**Finding the biaxial strain in the (0001) plane that gives NaSrP (P-62m) a chosen density**

At which biaxial strain in the (0001) plane does the density of NaSrP (P-62m) reach 3.090 g/cm³, within 0.005 g/cm³? We answer this with PBE calculations in VASP 6.6.1. We can run the calculation only at -1, -0.5, 0, +0.5 and +1 %.

We start the search at 0 %, which gives 3.055 g/cm³. So far the value is too low. Given that stretching a crystal usually lowers its density, the search turns to -1 %, where the calculation yields 3.103 g/cm³. A straight line through the two latest runs meets the target near -0.73 %. The closest setting on offer is -0.5 %. It returns 3.079 g/cm³. The search ends without a setting inside the tolerance. The results for -1 % and -0.5 %, which are adjacent, bracket the target 3.090 g/cm³. Of these, -0.5 % comes closest and gives 3.079 g/cm³. Interpolating linearly between them yields about -0.73 % for the target.